The search is for a crystal among 12 crystals that contain sulfur whose band gap is 3.71 eV within 0.08 eV. Calculations with mBJ in VASP 6.6.1 are done for one candidate at a time. Prior to these calculations, the geometries were relaxed using another method, HSE06.

The following table lists the mean atomic mass of the candidates, which is known beforehand.

| candidate | mean atomic mass (u) |
|---|---|
| AlGaAg2S4 (P3m1) | 55.1 |
| LiAl2AgS4 (I-4) | 37.1 |
| AlAgS2 (P3m1) | 49.7 |
| Ag2HgSiTe3S (Cm) | 107.4 |
| Ga4SiGeS2 (I-4) | 55.5 |
| SnSeS (Pc) | 76.6 |
| AlCuS2 (I-42d) | 38.7 |
| Mg6SeS5 (P-62m) | 32.1 |
| Zn4CdSe3S2 (R3m) | 67.5 |
| Ca6SeS5 (P-62m) | 40.0 |
| Zn6SeS5 (P-62m) | 52.6 |
| Mg3ZnSe2S2 (Pm) | 45.0 |

For crystals that contain sulfur, earlier results show that a higher mean atomic mass mostly goes with a smaller band gap. This was used to guide the choice. The first candidate is Ga4SiGeS2, for which a band gap of 1.88 eV is obtained. Too low a value is obtained, so the search moves to a lower mean atomic mass. LiAl2AgS4, at 37.1 u, gives 3.75 eV. This crystal meets the tolerance and is the one that was looked for.